**Tuning the volume per atom of Ga4InSb3As2 (I-4m2) through the biaxial strain in the (001) plane**

At which biaxial strain in the (001) plane does Ga4InSb3As2 (I-4m2) attain a volume per atom of 27.699 Å³ within 0.030 Å³? I address this question with PBEsol in VASP. Only the settings 0, +0.8, +1.6 and +2.4 % could be computed, so the answer has to be chosen from among them.

At +2.4 %, the first calculation yields 27.913 Å³. At this point my result was too high. It is known that stretching a crystal usually gives it more volume, so the next setting I chose was +0.8 %, and it yielded 27.508 Å³. Following a straight line through the last two runs, the target should lie near +1.55 %. The nearest available setting, +1.6 %, gives 27.713 Å³. The result agrees with 27.699 Å³ within the tolerance, which concluded the search. In total I made three runs.